The question is which pressure brings the change in volume per atom of MgZnCd2Te4 (Pm) to -8.397 %, within 0.400 %. Calculations with r2SCAN in VASP answer it. The set of possible settings is limited to 1.5, 3, 4.5 and 6 GPa.

Run one is at 6 GPa. It gives -10.664 %.

The first setting lay at the edge of the range. The resulting value was too low. The search could only continue in one direction. It continued with 4.5 GPa. The value there is -8.507 %.

This meets the target of -8.397 % within the tolerance. The search stops after two runs.